We search 9 crystals of three elements for one with an effective electron mass of 0.164 mₑ, within 0.020 mₑ, and calculate each candidate in turn with PBE+SOC in SIESTA. We relax the crystal structures with PBE before these calculations. For each candidate, we already know the minimum direct gap from previous calculations. The table collects these values.

```
candidate,structure,minimum direct gap (eV)
SiPbO3,cubic perovskite,2.96
KScF4,I-4m2,6.05
Zn4SeS3,R3m,1.57
Al4Sb3As,P-43m,0.77
Be2Cd3S5,R3m,1.75
KAlF4,I-4m2,6.36
AlGa3O6,Cm,2.40
GaB3P4,P-43m,0.41
Cd4SeS3,R3m,0.70
```

Earlier results for crystals of three elements show that those with a larger minimum direct gap mostly have a larger effective electron mass. We use this to guide the choice.

First comes Be2Cd3S5, with a result of 0.203 mₑ.

The result is too high. Next comes Al4Sb3As, whose minimum direct gap is smaller at 0.77 eV, and it yields 0.174 mₑ.

This crystal matches the target of 0.164 mₑ, and the search ends.